# Selecting among crystals that contain phosphorus by density

Among 12 crystals that contain phosphorus, the one with a density of 3.4 g/cm³, within 0.1 g/cm³, was sought by calculating one candidate after another with PET-MAD-S 1.6 in UPET 0.3.1. The candidates are listed below together with their mean atomic mass, known in advance.

| candidate | mean atomic mass (u) |
|---|---|
| AlB2AsP2 (P3m1) | 30.9 |
| OsAsP (Pmn2_1) | 98.7 |
| Ga6In2BiAs6P (Imm2) | 83.6 |
| SiPbP2 (I-42d) | 74.3 |
| Ge2SnPbAs2P2 (Cm) | 85.4 |
| Ga2InP3 (Cm) | 57.9 |
| MgZn2AsP (P3m1) | 52.2 |
| YPb2PS6 (Fm-3m) | 72.7 |
| GaInP2 (P3m1) | 61.6 |
| Al2GaIn2P5 (R3m) | 50.8 |
| SnP3 (R-3m) | 52.9 |
| In6Bi2Sb3P (Cm) | 125.3 |

For crystals that contain phosphorus, previous results indicate that the density is mostly higher when the mean atomic mass is higher, and the search made use of this.

For Ge2SnPbAs2P2, the first candidate, the calculated density is 6.4 g/cm³.

To bring the value down, the search moves to a lower mean atomic mass and takes Al2GaIn2P5 (50.8 u), which gives 3.8 g/cm³.

Since the result lies above the target, the next candidate has a lower mean atomic mass. It is AlB2AsP2, at 30.9 u, and it gives 3.4 g/cm³.

This crystal meets the target within the tolerance and ends the search.